## Finding the biaxial strain in the (0001) plane that gives TaW3Mo2N6 (P3m1) a chosen density

Which biaxial strain in the (0001) plane gives TaW3Mo2N6 (P3m1) a density of 13.90 g/cm³? The tolerance is 0.03 g/cm³. Runs with PBEsol in VASP 6.6.1 settle this. Runs are available only at the following settings: -1.6, -0.8, 0, +0.8 and +1.6 %.

Run one is at +0.8 %. It gives 13.61 g/cm³.

The result up to now is too low. The relevant fact is that stretching a crystal usually lowers its density. This points toward 0 %. At 0 % the value is 13.76 g/cm³.

A straight line through the two latest points reaches the target at roughly -0.75 %. The setting -0.8 % comes closest. The run there gives 13.91 g/cm³.

The result matches the target of 13.90 g/cm³ within the tolerance. The search stops after three runs.